The target is a minimum direct gap of 2.90 eV for SnO (single layer), with a tolerance of 0.01 eV. We vary the biaxial strain in its plane and compute each setting with PBE in Quantum ESPRESSO 7.5. The structures come from a prior relaxation with PBEsol. Runs are possible only at -1.6, -0.8, 0, +0.8 and +1.6 %, and the search therefore stays within this set.

At 0 %, the first calculation yields 2.84 eV. Too low. A single run gives no direction, so we add a run at -1.6 %, which yields 2.72 eV. From a linear estimate through the last two points, the target lies at about +0.80 %. At the nearest setting, +0.8 %, we find 2.90 eV. This lies within the tolerance, and the search ends after three runs.